Matching a wanted Fermi velocity among crystals of space group F-43m

Which of 9 crystals of space group F-43m has a Fermi velocity of 8.9 ×10⁵ m/s, within 0.1 ×10⁵ m/s? We calculate the Fermi velocity of one candidate at a time with PBE in GPAW 26.7.0.

The following table collects the volume per atom of each candidate, as known from earlier calculations.

\begin{tabular}{lr}
\hline
candidate & volume per atom (Å³) \\
\hline
GaNiCuPt & 13.265 \\
Ni2AgSn & 15.077 \\
Ni2AuSn & 15.286 \\
Li2AlPd & 14.307 \\
AgPd2Sn & 17.283 \\
AlNiWMo & 14.417 \\
CuAgPtSn & 16.809 \\
CuPdPtSn & 15.981 \\
Ni2CuSn & 13.496 \\
\hline
\end{tabular}

For crystals of space group F-43m, earlier results link the two properties: where the volume per atom is larger, the Fermi velocity is mostly higher too. That pattern steers the search.

The search starts with AlNiWMo. Its Fermi velocity is 3.0 ×10⁵ m/s. Since the value lies below the target, we choose AgPd2Sn for its larger volume per atom, 17.283 Å³. Its result is 8.9 ×10⁵ m/s. This is the crystal the search is after, found after two runs.